## Matching a specified volume per atom among crystals of three elements

Objective: identify which of 10 crystals of three elements has a volume per atom of 28.830 Å³, within 0.900 Å³. The volume per atom is calculated for one candidate at a time with PBE+D3 in CP2K 2026.2. Known values of mean atomic mass for all candidates:

| candidate | structure | mean atomic mass (u) |
|---|---|---|
| SiGeO4 | Pmmm | 27.5 |
| ZnGeN2 | P-6m2 | 41.5 |
| In2SeS | R3m | 85.2 |
| MgGeN2 | Pna2_1 | 31.2 |
| GaAlP2 | R3m | 39.7 |
| CdHgBr4 | P-4m2 | 105.4 |
| BiSb3S6 | Cm | 76.7 |
| Ga3InAs4 | Amm2 | 78.0 |
| As4S3O3 | C2 | 44.4 |
| Ba2HgBi2 | Ibam | 178.6 |

Among crystals of three elements, a higher mean atomic mass has mostly gone with a larger volume per atom in earlier results. The next candidate is chosen on this basis.

Candidate 1: BiSb3S6. Calculated volume per atom: 24.960 Å³.

To raise the result, In2SeS is chosen, whose mean atomic mass is higher (85.2 u). Its value is 28.331 Å³.

The search is complete: the crystal sought has been identified after two runs.